### Search for the biaxial strain in the (10-10) plane at which TaNbC2 (P-6m2) reaches a given Fermi velocity

Goal: a Fermi velocity of 3.753 ×10⁵ m/s for TaNbC2 (P-6m2), within 0.006 ×10⁵ m/s, by varying the biaxial strain in the (10-10) plane. All runs use PBEsol in CP2K. Calculations can be run at 0, +0.75, +1.5 and +2.25 % and at no other settings.

Starting at +2.25 %, the result is 3.630 ×10⁵ m/s. The value from the first run, made at an end of the range, is too low. The settings left all lie on one side. The next run uses +0.75 % and yields 3.717 ×10⁵ m/s. The last two runs give a linear estimate of about +0.13 %, so the next run is at 0 %, the nearest available setting. It gives 3.751 ×10⁵ m/s. The tolerance is met, which completes the search after three runs.